The question is at which share of Co replaced by Ir the mean nearest-neighbour distance of CoSn (P6/mmm) reaches 2.5848 Å, within 0.0070 Å. I answered it with r2SCAN calculations in the unnamed code. You can't pick an arbitrary value here. Runs are possible only at 0, 33.3, 66.7 and 100 %.

I started at 100 %, which gives 2.7275 Å.
Too high on the first try, and that try was already at one end of the range. So the remaining candidates all lie on one side, and the next run uses 33.3 %, giving 2.6273 Å.
Fitting a straight line to the last two runs suggests 5 %. The closest setting on offer is 0 %, and the result is 2.5896 Å.
The result is within the tolerance around the target, which ends the search after three runs.